Search among crystals of space group Pm-3m that contain oxygen by lattice parameter a

This section searches 11 crystals of space group Pm-3m that contain oxygen for one with a lattice parameter a of 5.352 Å, within 0.050 Å, calculating one candidate at a time with PBEsol in SIESTA. Already available for all candidates is the mean atomic mass, listed here.

| candidate | mean atomic mass (u) |
|---|---|
| Ba3GeO | 100 |
| Y4O | 74 |
| ZnNi3O4 | 38 |
| Cu3IO | 67 |
| K3AuO | 66 |
| Mg3CdO4 | 31 |
| Mg3ZnO4 | 25 |
| La4O | 114 |
| Ba3SnO | 109 |
| Sc4O | 39 |
| MgCd3O4 | 53 |

Among crystals of space group Pm-3m that contain oxygen, a higher mean atomic mass has mostly gone with a larger lattice parameter a in earlier results, and the search uses this as a guide. Starting with Sc4O, the calculation gives 4.491 Å. With the value below the target, Ba3SnO is tried next for its higher mean atomic mass of 109 u. The result is 5.410 Å. The last two results, joined by a straight line, point to a mean atomic mass of about 105 u. Taking Ba3GeO (100 u), the closest remaining, gives 5.327 Å. Since the result falls within the tolerance of the target, this crystal is the answer and the search ends.